# Dependence of the volume per atom of LaY4N5 (R-3m) on biaxial strain in the (0001) plane

Calculations with r2SCAN in the unnamed code are used to determine the biaxial strain in the (0001) plane at which LaY4N5 (R-3m) has a volume per atom of 15.182 Å³, within 0.030 Å³. Calculations are available only at -1, 0, +1 and +2 %, so the question can be answered only for these settings.

The first run, at 0 %, gives 15.408 Å³.
Given that stretching a crystal usually gives it more volume, and that the present value is too high, the setting -1 % follows. Its result is 15.179 Å³.
Since the target of 15.182 Å³ is met within the tolerance, the search stops here.